## Screening crystals that contain phosphorus by maximum zone-centre phonon frequency without LO shift

Using PET-OMAD-S in UPET, we search 10 crystals that contain phosphorus for one with a maximum zone-centre phonon frequency without LO shift of 386.8 cm⁻¹, allowing a deviation of 20.0 cm⁻¹. Candidates are calculated one at a time. The table below collects the volume per atom of the candidates, taken from earlier calculations.

| candidate | volume per atom (Å³) |
|---|---|
| In3AsP2 (P3m1) | 26.326 |
| B4Sb2AsP (Cm) | 14.957 |
| Cu3PS4 (I-42m) | 16.745 |
| In6AsPN4 (P3m1) | 18.776 |
| AlGa5PN5 (P3m1) | 12.402 |
| Ga2In3As2P3 (Imm2) | 24.253 |
| Al3SbAsP (Imm2) | 23.908 |
| GaBSbP3 (P3m1) | 19.210 |
| Ga2In4As3P3 (P3m1) | 24.995 |
| In3B3AsP5 (P3m1) | 18.126 |

Among crystals that contain phosphorus, earlier results suggest that the maximum zone-centre phonon frequency without LO shift is mostly lower when the volume per atom is larger. The search makes use of this trend. For In3B3AsP5, the first candidate, the calculated maximum zone-centre phonon frequency without LO shift is 701.3 cm⁻¹. Too high. The next choice is In3AsP2, with a larger volume per atom of 26.326 Å³, and it yields 320.3 cm⁻¹. Drawing a straight line through the previous two points, the target should be near a volume per atom of 24.895 Å³. The nearest remaining candidate is Ga2In4As3P3, at 24.995 Å³, which gives 349.9 cm⁻¹. The linear estimate from the last two results is a volume per atom of about 23.336 Å³. The closest remaining candidate is Al3SbAsP, with 23.908 Å³, and it yields 396.8 cm⁻¹. Al3SbAsP meets the target with 396.8 cm⁻¹, after four runs.